At which strain along [001] under uniaxial stress does the density of LaLuAl2O6 (I-42m) come to 7.211 g/cm³? The tolerance is 0.004 g/cm³. To answer this, I ran PBE calculations in VASP. The calculations can only be done at 0, +1.2, +2.4 and +3.6 %.

A first run is made at +3.6 %. It gives 7.183 g/cm³. So far the result is too low. Since stretching a crystal usually lowers its density, the next setting should be +1.2 %. The run with +1.2 % gives 7.243 g/cm³. Following a straight line through the last two points, the target lies near +2.5 %. The next run is therefore at +2.4 %. It gives 7.213 g/cm³. The target of 7.211 g/cm³ is met within the tolerance. The search took three runs.

All runs are collected in the following table. They appear in the order in which they were done.

```
strain (%),density (g/cm³)
3.6,7.183
1.2,7.243
2.4,7.213
```